**Finding the pressure that gives HfRh3 (Cu3Au type) the wanted density of states near the Fermi level**

At which pressure does the density of states near the Fermi level of HfRh3 (Cu3Au type) reach 0.77 states/eV per atom, within 0.01 states/eV per atom? I ran LDA calculations in Elk 10.4.9 to find out. These runs start from structures that PBEsol had already relaxed. Calculations were possible at 0, 5, 10, 15 and 20 GPa, and at no other settings.

Starting at 0 GPa gives 0.86 states/eV per atom.

First run: an extreme setting, and the value is too high. There is nothing further out in that direction, so the search moves the other way. 5 GPa gives 0.84 states/eV per atom.

The last two runs, joined by a straight line, hit the target at roughly 22.5 GPa. 20 GPa is the nearest setting I can use, and it gives 0.77 states/eV per atom.

Close enough to the target of 0.77 states/eV per atom. Done after three runs.